Here we search for the share of W replaced by Mo that gives YTaW4 (F-43m) a lattice parameter a of 7.549 Å, within 0.002 Å. Each run is a calculation with PBEsol in VASP 6.6.1. Only the settings 0, 25, 50, 75 and 100 % can be used for the runs, so we have to pick from this list.

We start at 100 % and get 7.535 Å.

Here is what we know so far: the first run used the end of the range, and its value is too low. The remaining settings all lie on one side of it. Trying 50 % next, we get 7.560 Å.

If we draw a straight line through the last two results, it hits the target at about 72 %. We run the nearest available setting, 75 %, and get 7.548 Å.

That is close enough to the target of 7.549 Å, so the search stops here after three runs.